Using r2SCAN+rVV10 in the unnamed code, runs at several settings of the shear strain between [110] and [001] are made until the mean nearest-neighbour distance of CdSiAs2 (I-42d) lies within 0.0004 Å of 2.4219 Å. The available settings are limited to 0, +1.5, +3 and +4.5 %.

We start at 0 %, which gives 2.4282 Å. Settings on only one side remain after the first run, at an extreme setting, returned a value that is too high. Running +1.5 % next gives 2.4251 Å. From a linear estimate through the last two points, the target lies at about +3.0 %. The run at the nearest available setting, +3 %, gives 2.4221 Å. With 2.4221 Å at +3 %, the target of 2.4219 Å is met after three runs.

The table below lists all runs described above, in the order in which they were performed.

```
strain (%),mean nearest-neighbour distance (Å)
0,2.4282
1.5,2.4251
3,2.4221
```